At which pressure does the density of WMoO6 (P4/mmm) come to 5.90 g/cm³, within 0.01 g/cm³? We answer this with calculations using PET-MAD-S 1.6 in UPET. We restrict the calculations to the settings 0, 2.5, 5 and 7.5 GPa, since the setup admits no others.

At 0 GPa, the first calculation yields 5.72 g/cm³. So far the value is too low. We know that pressure raises the density. The next run therefore uses 5 GPa and returns 5.84 g/cm³. The last two runs define a line that meets the target at roughly 7.5 GPa. We take the nearest setting, 7.5 GPa, and get 5.90 g/cm³. With this result inside the tolerance around the target of 5.90 g/cm³, the search concludes after three runs.